Adjusting the biaxial strain in its plane to set the film height of VCoS2Br2 (single layer)

We sought the biaxial strain in its plane at which the film height of VCoS2Br2 (single layer) reaches 5.622 Å, within 0.008 Å, using LDA calculations in GPAW. Runs can be carried out only at 0, +0.75, +1.5 and +2.25 %, with no intermediate settings.

A first calculation at +2.25 % gives a value of 5.502 Å.
With the first run placed at one end of the range of settings and its result too low, all remaining candidates lie on a single side. Among them, +1.5 % comes next, and it gives 5.551 Å.
A straight line through the last two runs reaches the target at about +0.41 %. The nearest available setting is +0.75 %, which gives 5.618 Å.
The value is within the tolerance, which ends the search.